In this example we search for a value of the biaxial strain in the (001) plane. At that value, the volume per atom of ZrTiO4 (Pmma) should be 12.97 Å³, give or take 0.02 Å³. We use rigid-ion Morse in LAMMPS 22 Jul 2025 for every run. Keep in mind that only a few settings are available. They are -4.5, -3, -1.5 and 0 %.

We begin at −1.5 %. The first run gives 12.79 Å³.

The current value is too low. Here the physics helps, since stretching a crystal usually gives it more volume. The next setting is therefore 0 %. It gives 12.98 Å³. This result is within the tolerance. No more runs are needed.